The question is which of 11 crystals that contain fluorine has a band gap within 0.300 eV of 7.980 eV. PBE calculations in FLEUR MaX-R8.1 are done for one candidate at a time. Before the calculations, the structures were relaxed using PBEsol. The table lists the mean atomic mass of the candidates, which is already available.

```
candidate	structure	mean atomic mass (u)
K2SiF6	Fm-3m	24.47
ScHF2	P4/mmm	20.99
CsSnF3	cubic perovskite	61.72
LiHF2	R-3m	11.49
PdF2	rutile	48.14
HgF2	fluorite	79.53
CrF3	R-3c	27.25
LiF	CsCl type	12.97
Ag4Cl3F	P4/mmm	69.60
K2InAgF6	Fm-3m	41.49
Cs2TiF6	P-3m1	47.52
```

For crystals that contain fluorine, earlier results indicate that the band gap is mostly smaller when the mean atomic mass is higher. This rule guided the next choice. Ag4Cl3F is calculated first. Its band gap is 0.647 eV. The value is below the target, and LiF, with a lower mean atomic mass of 12.97 u, is tried next. It gives 7.910 eV. The result matches the target of 7.980 eV, so this is the crystal sought. The search took two runs.